We look for a crystal with a density of 4.490 g/cm³, within 0.100 g/cm³, among 12 crystals of four elements. Candidates are calculated one at a time with SevenNet-0+D3(BJ), using SevenNet 0.13.0.

Each candidate's mean atomic mass is already available and is shown in the table below.

```
candidate           mean atomic mass (u)
Li2TaNbO6 (R3)                      38.4
Zr2HfTiO8 (C222)                    44.7
CdCu2SiTe4 (I-42m)                  97.2
HfSi2SnO8 (I-4m2)                   40.1
Sr2NbBiO6 (I4/m)                    57.3
Sr2TaAlO6 (Fm-3m)                   47.9
BaHf2PbO6 (Imm2)                    79.8
Mg2ZrSiO6 (R3)                      26.4
Sc2AlGaO6 (R3)                      28.3
NbPb2BiO6 (Amm2)                    81.2
Sr2ZrHfO6 (Fm-3m)                   54.1
Bi3SbTe4S2 (Cm)                    132.3
```

Earlier results for crystals of four elements show that those with a higher mean atomic mass mostly have a higher density. This guides the choice of candidates.

The first candidate is Sr2TaAlO6, and its density comes out at 6.678 g/cm³.

This is too high, so the next candidate has a lower mean atomic mass: Mg2ZrSiO6, whose mean atomic mass is 26.4 u. It gives 4.355 g/cm³.

From the last two results, a straight line reaches the target at a mean atomic mass of roughly 27.6 u. The remaining candidate closest to this is Sc2AlGaO6, at 28.3 u, and it gives 4.545 g/cm³.

The result lies within the tolerance, which makes this the crystal the search set out to find.